Finding the strain along [11-20] under uniaxial stress that gives KBe2BO3F2 (R32) a chosen volume per atom

We seek the strain along [11-20] under uniaxial stress at which KBe2BO3F2 (R32) has a volume per atom of 12.431 Å³, to within 0.008 Å³, and we use PET-OMat-S in UPET to find it. The calculations cover only the settings -1.6, -0.8, 0, +0.8 and +1.6 %.

A first calculation at -1.6 % returns 12.395 Å³.

The value so far is too low. Since stretching a crystal usually gives it more volume, the next run moves to -0.8 %, which gives 12.432 Å³. The value falls within the tolerance, which concludes the search.